ZnTe (zinc blende): finding the biaxial strain in the (001) plane that gives the wanted mean nearest-neighbour distance

I looked for the biaxial strain in the (001) plane that gives ZnTe (zinc blende) a mean nearest-neighbour distance of 2.661 Å, allowing 0.001 Å either way. The calculations use PBE+D3(BJ) in CP2K. The available runs cover -0.8, 0, +0.8 and +1.6 % and nothing in between.

At 0 % the result is 2.649 Å.

With the value too low, I used what is known from physics: stretching a crystal usually moves its atoms apart. That pointed me to +1.6 %, and the run gave 2.661 Å.

That is close enough, so no further runs were needed.